Aim: find the biaxial strain in the (10-10) plane at which La2SO2 (P-3m1) has a minimum direct gap of 4.639 eV, within 0.030 eV, using HSE06@PBE in GPAW 26.7.0. All crystal structures had been relaxed with another method, PBEsol, before these runs. Runs are possible only at -1.2, 0, +1.2 and +2.4 %.

First run at -1.2 %: 4.881 eV. Because the first run already sits at the end of the available range and its result is too high, the search continues on the one remaining side with +1.2 %, which yields 4.721 eV.

The linear estimate from the last two runs is about +2.4 %, so the next run is at +2.4 %, the nearest setting: 4.594 eV. No setting meets the target 4.639 eV. The neighbouring settings +1.2 % and +2.4 % bracket it without either result falling within tolerance, and +2.4 % comes closest with 4.594 eV. Linear interpolation between them puts the target near +2.0 %.

For reference, here are all runs described above, in the order they were made:

```
strain (%)  minimum direct gap (eV)
-1.2                          4.881
1.2                           4.721
2.4                           4.594
```